## Films that contain sulfur: screening by ionisation energy

This record asks which of 9 films that contain sulfur has an ionisation energy of 6.421 eV, to within 0.060 eV. The ionisation energy is calculated for one candidate at a time with PBEsol in VASP. The candidates and their mean nearest-neighbour distances, as obtained in earlier calculations, are as follows:

| candidate | crystal structure | film | mean nearest-neighbour distance (Å) |
|---|---|---|---|
| MgPbSeS(11-20) | P-6m2 | 5.9 Å | 2.635 |
| GaCuSeS(010) | Cc | 11.5 Å | 2.279 |
| Na2SO4(010) | Fddd | 12.2 Å | 1.723 |
| Mg4CdS5(100) | I-4m2 | 4.0 Å | 2.372 |
| ZnCdSeS(010) | Pmc2_1 | 14.1 Å | 2.403 |
| Cs2RbKS6(010) | Cm | 15.3 Å | 2.548 |
| Zn5Se4S(100) | I-4m2 | 4.0 Å | 2.331 |
| ZnHgS2(11-20) | P3m1 | 5.9 Å | 2.322 |
| Si2SO3(0001) | – | 7 Å, S at the surface | 1.673 |

Among films that contain sulfur, a larger mean nearest-neighbour distance has mostly gone with a lower ionisation energy in earlier results. The search used this as a guide.

A first calculation for MgPbSeS(11-20) returns 4.911 eV.

The value is below the target, so GaCuSeS(010) is chosen for its smaller mean nearest-neighbour distance of 2.279 Å. Its result is 5.274 eV.

As the result falls short of the target, the next candidate has a smaller mean nearest-neighbour distance. Na2SO4(010) (1.723 Å) yields 6.424 eV.

The search ends with this crystal, whose result is within the tolerance.